**AlP (zinc blende): band gap as controlled by biaxial strain in the (001) plane**

Target: a band gap of 2.16 eV ± 0.02 eV for AlP (zinc blende). The setting varied is biaxial strain in the (001) plane, and each run is an HSE06 calculation in VASP 6.6.1. Geometry relaxation was done separately with PBEsol, and the resulting structures were used as they stood. The available settings are limited to -4.5, -3, -1.5 and 0 %.

The first run, at -3 %, gives 2.03 eV. As the result falls short of the target and one run cannot indicate the way to go, a further calculation is done at -1.5 %, with a result of 2.17 eV. The value is accepted, being within the tolerance, and the search ends. For exactly 2.16 eV, interpolation between runs gives a setting of about -1.61 %.